## A target electron affinity among sheets that contain platinum

Which of 16 sheets that contain platinum has an electron affinity of 7.06 eV, within 0.04 eV? We calculated the electron affinity one candidate at a time with rev-vdW-DF2 in VASP 6.6.1. From earlier calculations, the candidates have the following values of mean nearest-neighbour distance.

| candidate | form | mean nearest-neighbour distance (Å) |
|---|---|---|
| Pt3Se4S2 | 2 layers | 2.4549 |
| Pt2Se3S | single layer | 2.4646 |
| PtSnSe4 | 3 layers | 2.5709 |
| Pt2SnSe4S2 | 2 layers | 2.4805 |
| PtSnP2Se6 | 2 layers | 2.3031 |
| PtSnSe2S2 | single layer | 2.4869 |
| PtS2 | 4 layers | 2.4004 |
| NiPtO4 | 2 layers | 1.9238 |
| PtSnS4 | single layer | 2.4341 |
| PdPt3S8 | single layer | 2.3940 |
| PtSn3Se8 | single layer | 2.6095 |
| ZnPtO2 | 3 layers | 2.0596 |
| PtO2 | 2 layers | 2.0461 |
| PtSnSe3S | 2 layers | 2.5143 |
| MnPtS4 | 2 layers | 2.3513 |
| PtSe2 | 2 layers | 2.5273 |

Earlier results for sheets that contain platinum show that those with a larger mean nearest-neighbour distance mostly have a smaller electron affinity, which guides the choice among these candidates. For MnPtS4, the first candidate, the electron affinity is 5.83 eV. As this falls short of the target, we moved to NiPtO4, a crystal with a smaller mean nearest-neighbour distance (1.9238 Å), which gives 7.08 eV. This lies within the tolerance around the target of 7.06 eV, so this crystal is the one sought, found after two runs.